Which of the oxygen interstitials in crystals that contain gallium has the wanted defect formation energy

This record follows a search through 14 oxygen interstitials in crystals that contain gallium for a defect formation energy of −3.18 eV, within 0.20 eV. Each candidate is calculated in turn with PBEsol, using VASP 6.6.1. Earlier calculations provide the maximum shift of a host atom for all candidates. They are collected here.

| candidate | crystal structure | defect | max. shift of a host atom (Å) |
|---|---|---|---|
| Ga2CuAgSe4 | I-4 | O interstitial, cell of 33 atoms | 0.55 |
| AlGaO3 | R-3 | O interstitial, cell of 41 atoms | 0.72 |
| Al2GaAsP2 | Imm2 | O interstitial, cell of 31 atoms | 0.45 |
| SrGa2 | P6/mmm | O interstitial, cell of 25 atoms | 0.22 |
| ScGaN2 | P3m1 | O interstitial, cell of 37 atoms | 0.62 |
| GaP | zinc blende | O interstitial, cell of 33 atoms | 0.47 |
| MgGa2O4 | spinel | O interstitial, cell of 29 atoms | 0.68 |
| GaInN2 | P3m1 | O interstitial, cell of 37 atoms | 0.61 |
| GaIn2As2P | P-4m2 | O interstitial, cell of 25 atoms | 0.45 |
| GaInCu2O4 | P-3m1 | O interstitial, cell of 33 atoms | 0.27 |
| GaAl3N4 | Pm-3m | O interstitial, cell of 33 atoms | 0.64 |
| AlGa2PN2 | P3m1 | O interstitial, cell of 37 atoms | 0.52 |
| LaGa2 | P6/mmm | O interstitial, cell of 25 atoms | 0.36 |
| Al2GaN3 | Cm | O interstitial, cell of 37 atoms | 0.55 |

We rely on a trend seen in earlier results for oxygen interstitials in crystals that contain gallium. Those with a larger maximum shift of a host atom mostly have a higher defect formation energy.

We start with the O interstitial in GaAl3N4. Its defect formation energy is 1.66 eV.

The result lies above the target, so the search moves to a smaller maximum shift of a host atom. The O interstitial in GaInCu2O4, at 0.27 Å, gives −0.28 eV.

Since the result exceeds the target, the next choice is the O interstitial in SrGa2, whose maximum shift of a host atom of 0.22 Å is smaller. It yields −3.31 eV.

That matches the target of −3.18 eV, so this crystal is the one sought.